A minimum direct gap of 1.01 eV, within 0.10 eV, was sought among 15 crystals of space group Cm by calculating one candidate at a time with PBE in SIESTA. The volume per atom of each candidate, as known from earlier calculations, is listed in the following table.

| candidate | volume per atom (Å³) |
|---|---|
| Zn6SnTe6Se | 29.16 |
| AlGa5N6 | 11.67 |
| ScAl2GaN4 | 11.97 |
| Mg3HgS4 | 24.38 |
| AlGa2As3N6 | 14.11 |
| YAlGaN3 | 13.59 |
| AlGa4InP6 | 22.08 |
| ScAl3N4 | 11.64 |
| MgSiO3 | 10.67 |
| Zn2SeS | 21.74 |
| Pb3TeSeS | 31.87 |
| Al4SbAs2P | 24.70 |
| AlGaCd3SnO8 | 13.23 |
| Y3AlGa2N6 | 14.72 |
| Ge6SnTe6Se | 28.96 |

The selection was guided by earlier results for crystals of space group Cm, in which a larger volume per atom is mostly accompanied by a smaller minimum direct gap.

A value of 2.06 eV was obtained for the first candidate, AlGa5N6. As the value exceeded the target, Zn2SeS, whose volume per atom is larger at 21.74 Å³, was calculated next and gave 1.72 eV. This result is too high, so a candidate with a larger volume per atom was taken next: Ge6SnTe6Se, with a volume per atom of 28.96 Å³. It gave 0.54 eV. A straight line through the last two results indicates a volume per atom near 26.08 Å³. Among those left, Al4SbAs2P (24.70 Å³) is nearest and gave 1.04 eV. The result matches the target of 1.01 eV, and the search among the crystals was ended.